Among 11 crystals of space group Cm, I searched for one with a minimum direct gap within 0.04 eV of 1.34 eV, calculating the candidates one at a time with HSE06@PBE in GPAW 26.7.0. I had relaxed the crystal structures with PBE+D3(BJ) before these calculations. The known mean atomic mass of the candidates is as follows.

| candidate | mean atomic mass (u) |
|---|---|
| Ga2In4Se5S | 85 |
| In4TeSeS2 | 91 |
| Al6TeSe2S3 | 45 |
| Ga4Te2SeS | 81 |
| ZrHfSe2S2 | 82 |
| Mo3Te2Se3S | 90 |
| BeSnS2 | 48 |
| W4Se7S | 110 |
| Al4Te2SeS | 59 |
| PtSn2SeS5 | 75 |
| Al2SbBr | 64 |

For crystals of space group Cm, earlier results indicate that a higher mean atomic mass mostly goes with a smaller value of minimum direct gap, and I chose the candidates with this in mind. My first calculation was for In4TeSeS2. The result is 1.07 eV. Since the result is too low, the next candidate has a lower mean atomic mass. I chose ZrHfSe2S2 (82 u), which gives 1.31 eV. This meets the target: ZrHfSe2S2 gives 1.31 eV, after two runs in all.